Tuning the density of Ba4BiSb (I4mm) through the biaxial strain in the (001) plane

To find the biaxial strain in the (001) plane at which Ba4BiSb (I4mm) attains a density of 5.99 g/cm³, within 0.01 g/cm³, we performed a series of PBEsol calculations with VASP. Since runs are possible only at -3, -2, -1 and 0 %, the answer is restricted to these values.

At 0 %, the initial run gives 5.81 g/cm³. It is known that stretching a crystal usually lowers its density. As the current result was too low, this pointed to -1 % as the next setting, and the run there gave 5.90 g/cm³.

Drawing a straight line through the last two points suggests that the target is reached at roughly -2.0 %. At the nearest available setting, -2 %, the calculation yields 5.99 g/cm³. This is close enough to the target of 5.99 g/cm³ to fall within the tolerance, which ended the search.